So here's the problem: of 12 crystals of two elements, which one has a density of 6.14 g/cm³, to within 0.50 g/cm³? We'll compute the density one candidate at a time, with PET-OMAD-S in UPET.

What we already know for every candidate is the mean atomic mass, listed here.

| candidate | mean atomic mass (u) |
|---|---|
| NiIr3 (P-6m2) | 158.8 |
| Al5Cu (Pmmm) | 33.1 |
| SrI2 (fluorite) | 113.8 |
| Sn4O5 (I4/m) | 61.6 |
| BP (wurtzite) | 20.9 |
| Al2Sn (P6_222) | 57.6 |
| CaPt5 (P6/mmm) | 169.2 |
| TiPt (CsCl type) | 121.5 |
| PbO2 (Pa-3) | 79.7 |
| InTe (I4/mcm) | 121.2 |
| PtH4 (I4_1md) | 39.8 |
| Si5Ge (Cm) | 35.5 |

For crystals of two elements, the mean atomic mass and the density have mostly risen together in earlier results: a higher mean atomic mass, a higher density. That tells us where to look next.

We start with Si5Ge, and its density comes out at 2.69 g/cm³. Since that's too low, we look for a higher mean atomic mass. For Sn4O5 the mean atomic mass is 61.6 u, and the result is 6.45 g/cm³. This result falls within the tolerance, which makes this crystal the one being looked for.